At which biaxial strain in the (0001) plane does the volume per atom of ZnCdO2 (P3m1) reach 14.85 Å³, within 0.04 Å³? I answer this with PBE calculations in SIESTA. Runs are available at -2.4, -1.2, 0, +1.2 and +2.4 % and at no other settings.

At 0 %, the result is 14.66 Å³.

Result so far: too low. It is known that stretching a crystal usually gives it more volume, which points to +1.2 %. That run gives 14.84 Å³. This result lies within the tolerance of the target, and I stop after two runs.